# Tuning the minimum direct gap of Rb2O (R-3m) by thickness of a film with (10-11) faces

For Rb2O (R-3m), the thickness of a film with (10-11) faces is varied until the minimum direct gap is 0.32 eV within 0.01 eV. All runs use PBE in Quantum ESPRESSO. Calculations can be run at 7.3, 10.9, 14.6 and 18.2 Å only.

The first run, at 14.6 Å, gives 0.35 eV.

The result lies above the target, and a single run gives no direction. The run at 18.2 Å gives 0.32 eV.

That is close enough to the target, so the search stops here.